## Volume per atom of Si2GeO6 (C2) tuned by biaxial strain in the (001) plane

Task: find the biaxial strain in the (001) plane at which the volume per atom of Si2GeO6 (C2) reached 12.902 Å³, within 0.030 Å³. Calculations were run with PET-OMAD-S in UPET. Settings available for the runs: -2.4, -1.6, -0.8 and 0 %. Nothing in between could be run.

Run 1 was made at 0 % and gave 13.099 Å³. So far the result was too high. It is known that stretching a crystal usually gives it more volume. On that basis -0.8 % was chosen next. It gave 12.917 Å³. This result was close enough to the target of 12.902 Å³, within the tolerance, and the search was finished.